## Search over biaxial strain in the (0001) plane for a target volume per atom of ZrHf2Se5S (P3m1)

At which biaxial strain in the (0001) plane does the volume per atom of ZrHf2Se5S (P3m1) come to 23.46 Å³, within 0.06 Å³? Runs with PBE+D3(BJ) in the unnamed plane-wave code were made to find out. Runs were possible only at the following settings: -1.6, -0.8, 0, +0.8 and +1.6 %.

The search began at 0 %, which gave 23.89 Å³. Because stretching a crystal usually gives it more volume and the value so far was too high, the setting -1.6 % was tried next. It gave 23.27 Å³. From the last two runs, a linear estimate pointed to about -1.11 %. At -0.8 %, the nearest setting available, the result was 23.58 Å³. The search stopped here with no setting inside the tolerance. The target, 23.46 Å³, lay between the results of the adjacent settings -1.6 % and -0.8 %, and neither was within the tolerance. Of the two, -0.8 % was closer, with 23.58 Å³. A straight line between the results met the target at about -1.11 %.

All runs described above are listed below in the order in which they were made.

```
strain (%)  volume per atom (Å³)
0                          23.89
-1.6                       23.27
-0.8                       23.58
```